Target: a band gap of 3.81 eV, within 0.10 eV. Candidates: 8 crystals that contain bromine. Method: PBE in the unnamed code, one candidate per run. Each candidate has a shortest interatomic distance from earlier calculations. These are listed below.

```
candidate          structure  shortest distance (Å)
KMnBr3      cubic perovskite                  2.682
KBr                rock salt                  3.352
VBr3               ReO3 type                  2.543
RbBr               rock salt                  3.509
SrBr2                anatase                  3.071
AgBr               rock salt                  2.920
Cs2AgBiBr6             Fm-3m                  2.854
RbSrBr3     cubic perovskite                  2.999
```

The choice of the next candidate follows a trend from earlier results for crystals that contain bromine: where the shortest interatomic distance is larger, the band gap is mostly larger as well. The calculation for VBr3 comes first and yields 0.00 eV. Since the value is below the target, the search moves to a larger shortest interatomic distance. SrBr2, at 3.071 Å, yields 4.60 eV. Linear estimate from the last two results: a shortest interatomic distance of about 2.980 Å. The closest remaining candidate is RbSrBr3, at 2.999 Å. Result: 3.88 eV. The crystal meets the criterion, so no further candidate is needed. Total: three runs.